# Locating a given volume per atom among crystals that contain molybdenum

Among 13 crystals that contain molybdenum, a crystal with a volume per atom of 12.8 Å³, to within 0.4 Å³, was sought. Candidates were calculated one after another with rev-vdW-DF2, using VASP 6.6.1.

The table below gives the known mean atomic mass of each candidate.

| candidate | mean atomic mass (u) |
|---|---|
| PtMoTe2Se2 (P-6m2) | 117.36 |
| WMo3Se8 (Pm) | 91.95 |
| TiReMo2Te8 (P-6m2) | 120.56 |
| MoSeO6 (Amm2) | 33.86 |
| WMoN3F3 (Cm) | 47.35 |
| MoPbSe2S2 (Cm) | 87.54 |
| MoO3 (Cmcm) | 35.99 |
| ReMo3Se3S5 (Pm) | 72.61 |
| ZrMoS4 (P2/m) | 52.57 |
| Zr2Mo3Sn2C3 (P3m1) | 74.38 |
| ReMoS4 (R3m) | 68.40 |
| HfMoTe2S2 (P-6m2) | 98.96 |
| MoS2 (P2_1/m) | 53.36 |

For crystals that contain molybdenum, previous results indicated that the mean atomic mass and the volume per atom mostly rose together, those with a higher mean atomic mass having a larger volume per atom. This informed the selection.

WMoN3F3 was calculated first, and its volume per atom was found to be 15.6 Å³.

Being too high, the result led to the choice of MoSeO6, a crystal with a lower mean atomic mass of 33.86 u, which yielded 13.0 Å³.

This crystal matched the target of 12.8 Å³, and the search ended after two runs.